The task for LuCrFeO4 (R3m) is to find the strain along [0001] under uniaxial stress that brings its mean nearest-neighbour distance to 2.0540 Å, within 0.0008 Å, using CHGNet 0.3.0 calculations in the chgnet package. Runs can be done at 0, +1.2, +2.4 and +3.6 % only.

First run at 0 %: 2.0488 Å.

Because stretching a crystal usually moves its atoms apart, a value that is too low means stepping toward +1.2 %. Result: 2.0545 Å.

This meets the tolerance. Search finished.

By interpolation, the setting for exactly 2.0540 Å is about +1.09 %.